# Screening crystals that contain tellurium for a target minimum direct gap

Among 12 crystals that contain tellurium, the aim is a minimum direct gap of 1.783 eV within 0.100 eV. Candidates are calculated one after another with r2SCANh in VASP 6.6.1. With PBEsol, the crystal structures had been relaxed prior to the calculations reported here. For each candidate, the table gives the known mean atomic mass.

| candidate | structure | mean atomic mass (u) |
|---|---|---|
| HgCdTe2 | P-4m2 | 142.1 |
| K2Te | antifluorite | 68.6 |
| TeH2O3 | P1 | 29.6 |
| KLiTe | P4/nmm | 57.9 |
| MgTe | zinc blende | 76.0 |
| Cd5TeSe2S2 | I-4m2 | 91.2 |
| LiGaHg2Te4 | I-4 | 123.5 |
| ZnCdTe2 | P3m1 | 108.2 |
| MgTe | wurtzite | 76.0 |
| PbPTe3 | P2_1/c | 124.2 |
| Rb2Te | antifluorite | 99.5 |
| ZnTe | P6_3mc | 96.5 |

Since earlier results for crystals that contain tellurium show a smaller minimum direct gap mostly where the mean atomic mass is higher, the candidates are chosen with this in mind.

Starting with Rb2Te, the calculation gives 3.081 eV. For PbPTe3, chosen for its higher mean atomic mass of 124.2 u after a result that was too high, the calculation gives 1.280 eV. A straight line through the last two results puts the target at a mean atomic mass of about 117.3 u. Of the candidates left, LiGaHg2Te4 comes nearest (123.5 u), and it gives 1.342 eV. Too low. Moving to a lower mean atomic mass, the next choice is ZnCdTe2 (108.2 u), which yields 1.851 eV. That is close enough to 1.783 eV, so the search stops after four runs.